Of 8 crystals that contain oxygen, which reaches a band gap of 3.60 eV, within 0.10 eV? Calculations with PBE in the unnamed code answer this, one candidate at a time. The table gives the formation energy of every candidate from earlier calculations.

| candidate | structure | formation energy (eV/atom) |
|---|---|---|
| MoO3 | P6/mmm | -1.849 |
| Sr3Nb2ZnO9 | P-3m1 | -2.715 |
| SrCaTi2O6 | Pmm2 | -3.118 |
| TaIr2RuO8 | Cmm2 | -1.351 |
| CoAgO2 | P6_3/mmc | -0.768 |
| VO2 | fluorite | -2.012 |
| Zr3HfO8 | Immm | -3.391 |
| InAuSnO4 | Pmc2_1 | -1.052 |

Earlier results for crystals that contain oxygen show that a higher formation energy mostly goes with a smaller band gap. This guides the choice of candidates.

The first candidate is InAuSnO4, with a band gap of 0.00 eV.

The result lies below the target, so Zr3HfO8 is tried next, as its formation energy is lower (-3.391 eV/atom). It gives 3.62 eV.

This is within the tolerance, and the search stops at this crystal after two runs.